I want to find, among 13 sheets that contain selenium, one with an electron affinity of 3.9 eV, within 0.1 eV. I compute the candidates one after another with PBE+D3(BJ) in the unnamed code. The table below lists the mean nearest-neighbour distance of each candidate, taken from earlier calculations.

```
candidate            form  mean nearest-neighbour distance (Å)
Hf3Se5S          3 layers                                2.623
Sb2TeSeS         3 layers                                2.792
Nb2SeS3Br4   single layer                                2.430
BiSb3Te4Se2  single layer                                2.980
MgSbSe3      single layer                                2.563
Bi5SbTe8Se   single layer                                3.053
GeAsSe           2 layers                                2.410
PtSnSe2S2    single layer                                2.478
PtSe2        single layer                                2.517
W2Se3S       single layer                                2.471
ZrTiSnSe6        2 layers                                2.608
WSe2             2 layers                                2.536
W2SeS3           2 layers                                2.429
```

For sheets that contain selenium, earlier results show the mean nearest-neighbour distance and the electron affinity mostly rising together: a larger mean nearest-neighbour distance, a larger electron affinity. I choose the candidates with this in mind.

I begin with Sb2TeSeS and obtain an electron affinity of 4.7 eV. The last value is too high. I continue with PtSe2, whose mean nearest-neighbour distance of 2.517 Å is smaller, and get 4.3 eV. Since the result exceeds the target, I choose GeAsSe, with a smaller mean nearest-neighbour distance of 2.410 Å. It yields 3.9 eV. This is the crystal sought. The search is complete.